Search over strain along [010] under uniaxial stress for a target minimum direct gap of GeSe (Pnma)

It is to be determined at which strain along [010] under uniaxial stress the minimum direct gap of GeSe (Pnma) is 0.68 eV, with a tolerance of 0.01 eV. LDA calculations in GPAW 26.7.0 with local orbitals are used for this. Prior to these calculations, all structures were relaxed with r2SCAN+rVV10. The runs are limited to -1.5, -0.75, 0, +0.75 and +1.5 %, and no other settings can be calculated.

A first run was made at 0 %, giving 0.78 eV. This value is too high, and from a single run the direction of the correction cannot be told, so a second run was made at -1.5 %. It gave 0.68 eV. The tolerance is met, so the search is ended here.